This page records a search among 14 films with (110) faces for an ionisation energy of 6.774 eV (tolerance 0.200 eV). Each candidate was calculated individually with r2SCAN as implemented in GPAW.

The following table lists the band gap of each candidate, taken from earlier calculations.

\begin{tabular}{lrrr}
\hline
candidate & crystal structure & film & band gap (eV) \\
\hline
Nb2O5(110) & C2/m & 3.7 Å & 3.02 \\
Ge2N2O(110) & Cmc2\_1 & 4.9 Å & 2.43 \\
TiCoSb(110) & half-Heusler & 6.2 Å & 0.16 \\
Na3Sb(110) & Fm-3m & 5.3 Å & 0.58 \\
Zn2CdS3(110) & Cmc2\_1 & 5.8 Å & 2.77 \\
AlSb(110) & zinc blende & 10.9 Å & 0.84 \\
YN(110) & rock salt & 8.6 Å & 0.19 \\
Si3Sn(110) & C2/m & 3.9 Å, H-capped & 3.26 \\
CaSe(110) & rock salt & 6.2 Å & 1.60 \\
PbSe(110) & rock salt & 11.0 Å & 0.27 \\
HgS(110) & zinc blende & 10.4 Å & 0.81 \\
NaI(110) & rock salt & 6.8 Å & 3.66 \\
CdGeP2(110) & I-42d & 6.1 Å & 0.82 \\
HfO2(110) & I4\_1/amd & 8.4 Å & 4.44 \\
\hline
\end{tabular}

Within films with (110) faces, the band gap and the ionisation energy have mostly risen together in earlier results, those with a larger band gap having a higher ionisation energy. The next candidate is chosen accordingly.

For CdGeP2(110), the first candidate, the calculated ionisation energy is 5.592 eV.

The next candidate is Ge2N2O(110), selected for its larger band gap of 2.43 eV, since the previous value was too low. Its result is 6.841 eV.

The result falls within the tolerance, so this crystal is the one that was looked for, and the search ends after two runs.